Search among crystals of space group I-4 for a target minimum direct gap

Among 9 crystals of space group I-4, the search looks for a minimum direct gap of 4.399 eV, allowing 0.100 eV. Each candidate is calculated separately with SCAN in VASP. The structures used here come from a prior relaxation with r2SCAN. The following table gives the mean atomic mass of each candidate, known before the search.

| candidate | mean atomic mass (u) |
|---|---|
| BeCd4Se5 | 85.4 |
| ZnGa2S4 | 47.6 |
| BaCaW2O8 | 56.1 |
| AlPO4 | 20.3 |
| Be2GeSnAs4 | 63.6 |
| Zr2HfTiO8 | 44.7 |
| Hf2TaAlO8 | 57.7 |
| Ga2CdSe4 | 81.1 |
| Al2HgS4 | 54.7 |

For crystals of space group I-4, earlier results link a higher mean atomic mass to a smaller minimum direct gap in most cases. Candidates are chosen with this in mind.

The first candidate is BeCd4Se5. Its minimum direct gap comes out as 1.383 eV. This is too low, so the next candidate has a lower mean atomic mass: Al2HgS4, with 54.7 u. It gives 2.516 eV. The value is too low. The candidate Zr2HfTiO8 has a lower mean atomic mass, 44.7 u, and its result is 3.966 eV. The result falls short of the target. Next comes AlPO4, whose mean atomic mass is lower at 20.3 u. Result: 6.400 eV. No match was found in this search. Based on the computed values and the rule used to pick candidates, the crystal sought should have its mean atomic mass between 20.3 u and 44.7 u. The untried candidates all lie outside this range. Zr2HfTiO8 came closest, with 3.966 eV.